Target band gap of AlIn2N3 (P-3m1) and the corresponding shear strain between [0001] and [11-20]

This memo sets out a search for the shear strain between [0001] and [11-20] giving AlIn2N3 (P-3m1) a band gap of 2.19 eV within 0.01 eV, using HSE06@PBE calculations in GPAW. Relaxed structures from PBEsol served as the starting point for these calculations. The settings that can be calculated are 0, +1.5, +3 and +4.5 %. Values in between cannot be run.

A first calculation at 0 % yields 2.22 eV. Because the first setting was at the edge of the range and its value was too high, the remaining settings all lie in one direction. +1.5 % follows and returns 2.19 eV. That is close enough to the target, and the search stops at this point.